Problem: for GaAl3N4 (P6_3mc), which share of N replaced by P brings the density to 2.97 g/cm³ within 0.05 g/cm³? Each trial is a PET-MAD-S 1.6+D3(BJ) calculation in UPET. The search is restricted to 0, 25, 50, 87.5 and 100 %, since no other settings can be run.

A first run at 0 % yields 4.06 g/cm³. Too high already at the end setting: this leaves only the settings on one side. Trying 25 % next gives 3.69 g/cm³. A linear estimate gives about 74 %. The nearest setting that can be run is 87.5 %. It gives 2.94 g/cm³. Close enough to 2.97 g/cm³, within the tolerance. Done.